# Searching among crystals of four elements for a target maximum zone-centre phonon frequency without LO shift

Calculations with PET-OMAD-S in UPET 0.3.1 are used to identify which of 10 crystals of four elements has a maximum zone-centre phonon frequency without LO shift of 661.41 cm⁻¹, to within 10.00 cm⁻¹. They are done one candidate at a time.

The following table gives the bulk modulus of the candidates, as obtained in earlier calculations.

| candidate | structure | bulk modulus (GPa) |
|---|---|---|
| YSc6InN8 | Cmmm | 192 |
| GaIn2SbAs2 | I-4m2 | 49 |
| Hf2TiC2N | P-3m1 | 241 |
| Ru2MoSi4Ge2 | Cm | 161 |
| Mg3Cd3Se5S | P3m1 | 50 |
| Ta3GeSnC3 | R3m | 161 |
| GaCuTeS | I2_12_12_1 | 64 |
| Ag6AsPS8 | Pm | 52 |
| Ta2Nb2CN | P3m1 | 227 |
| ZrHf2CN2 | P3m1 | 239 |

Among crystals of four elements, a higher bulk modulus has mostly been found together with a higher maximum zone-centre phonon frequency without LO shift in earlier results. The search makes use of this.

1. Starting with Ru2MoSi4Ge2, the maximum zone-centre phonon frequency without LO shift is found to be 437.80 cm⁻¹.
2. The result falls short of the target. The next candidate therefore has a higher bulk modulus: Hf2TiC2N (241 GPa), which gives 661.48 cm⁻¹.

This agrees with the target of 661.41 cm⁻¹ within the tolerance, which identifies the crystal sought after two runs.